It was to be found at which biaxial strain in the (100) plane the mean nearest-neighbour distance of SiGeO4 (Cmmm) comes to 1.8298 Å, within 0.0007 Å. For this, calculations were run with PBE in VASP. Calculations are restricted to the settings -1, -0.5, 0, +0.5 and +1 %, and no others can be run.

The first run, at 0 %, gave 1.8235 Å. The run so far gave a value that is too low, and stretching a crystal usually moves its atoms apart. This points towards +0.5 %, which was run next and gave 1.8273 Å. A straight line through the last two results gives about +0.83 % for the target. The nearest available setting is +1 %, which gave 1.8296 Å. The tolerance is met by this value, so the search was concluded.